To find the biaxial strain in the (11-20) plane for which the volume per atom of PtSb (NiAs type) equals 21.226 Å³ within 0.030 Å³, we run a series of PBE calculations in VASP 6.6.1. Runs can be carried out at -2, -1, 0, +1 and +2 % but not in between or beyond these settings.

A first calculation at 0 % yields 21.419 Å³. It is well established that stretching a crystal usually gives it more volume. With the current value too high, the sensible next choice is -1 %, and it yields 21.239 Å³. With the result inside the tolerance around the target of 21.226 Å³, the search is complete.